**Search among crystals of space group Im-3m for a target elastic constant C12**

Target: elastic constant C12 of 171 GPa, tolerance 6 GPa. Candidates: 11 crystals of space group Im-3m. Method: SevenNet-l3i5. Program: SevenNet. Calculations are made one candidate at a time.

Values of formation energy for all candidates are available from earlier calculations and are given in the table.

| candidate | formation energy (eV/atom) |
|---|---|
| Ni3Ru5 | 0.24 |
| Cd7Pd3 | −0.23 |
| Rh3Ru5 | 0.21 |
| Cu3Ru5 | 0.40 |
| Fe7Ru | 0.04 |
| Ti3Ru5 | −0.48 |
| Co7Ru | 0.15 |
| Fe5Mo3 | 0.06 |
| Al7Pd3 | −0.59 |
| Ni7Ru | 0.13 |
| Ti3Ni5 | −0.35 |

For crystals of space group Im-3m, earlier results indicate that formation energy and elastic constant C12 mostly rise together: a higher formation energy goes with a higher elastic constant C12. This relation is used to select candidates.

For Al7Pd3, the first crystal calculated, the elastic constant C12 comes out as 95 GPa. Since the value falls short of the target, the search moves to a higher formation energy. Ti3Ni5, at −0.35 eV/atom, gives 166 GPa. This is the crystal that was looked for. No further candidates are examined.